We look among 13 crystals that contain potassium for one with a maximum zone-centre phonon frequency without LO shift of 746 cm⁻¹, within 30 cm⁻¹. Each candidate is calculated separately with SevenNet-0 in SevenNet 0.13.0. The volume per atom of every candidate is already known from previous calculations. The values are collected here:

```
candidate     structure  volume per atom (Å³)
KNbS3               R3m                24.781
KP2         cubic Laves                19.139
KLiTa2O6           Cmmm                12.701
KSn2        cubic Laves                32.659
KScHf2O6           Amm2                14.013
KCrAs2O7             C2                18.393
KLaTi2O6           Amm2                12.331
KLaHf2O6           Amm2                14.112
K6IBrO2          P4/mmm                30.204
K4AuPd3Pb4         C222                27.223
CsKNClO8          I-4m2                17.032
K2TaNbS6         P4/mmm                22.768
KYHf2O6            Amm2                14.037
```

In earlier work on crystals that contain potassium, crystals with a larger volume per atom mostly had a lower maximum zone-centre phonon frequency without LO shift. We rely on this trend, within crystals that contain potassium, to pick the next candidate. The first calculation, for KScHf2O6, gives 787 cm⁻¹. That is too high, so the next candidate has a larger volume per atom: KLaHf2O6, with 14.112 Å³. It gives 747 cm⁻¹. So this is the crystal we were looking for.